This search examines 14 crystals of space group Pm-3n for a maximum zone-centre phonon frequency without LO shift of 326.1 cm⁻¹, with a tolerance of 4.0 cm⁻¹. Each candidate is calculated individually with PBEsol, using VASP 6.6.1. The bulk modulus of each candidate is known from earlier calculations and is listed below.

```
candidate  bulk modulus (GPa)
V3Rh                   237.29
Nb3Os                  245.19
AlMo3                  240.51
Nb3Pt                  224.78
V3Au                   212.02
AgMo3                  246.58
W3Si                   298.97
V3Pt                   241.21
Zr3Au                  129.87
Hf3Ge                  124.86
MgZr3                   85.28
Zr3Sn                  111.40
V3Cu                   197.51
Nb3Sb                  188.39
```

Earlier results for crystals of space group Pm-3n show that those with a higher bulk modulus mostly have a higher maximum zone-centre phonon frequency without LO shift. This guides the choice of candidates.

Starting with AgMo3, one obtains a maximum zone-centre phonon frequency without LO shift of 231.0 cm⁻¹. As the result falls short of the target, the next candidate should have a higher bulk modulus. W3Si, at 298.97 GPa, is chosen and yields 326.8 cm⁻¹. It is thus the crystal that was sought, and the search ends here.